# Ga2In3P5 (R3m): finding the right biaxial strain in the (0001) plane for a target density

What biaxial strain in the (0001) plane puts the density of Ga2In3P5 (R3m) at 4.55 g/cm³? Within 0.01 g/cm³ is good enough. We try settings one by one with SevenNet-0 in SevenNet. We can't pick any setting we like. We can run at -4.5, -3, -1.5 and 0 %, and only there.

Let's begin at 0 %. We get 4.39 g/cm³. Right now we are too low. Here is the physics: stretching a crystal usually lowers its density. That points to −3 %. The result is 4.55 g/cm³. That is close enough to 4.55 g/cm³. The search is done after two runs.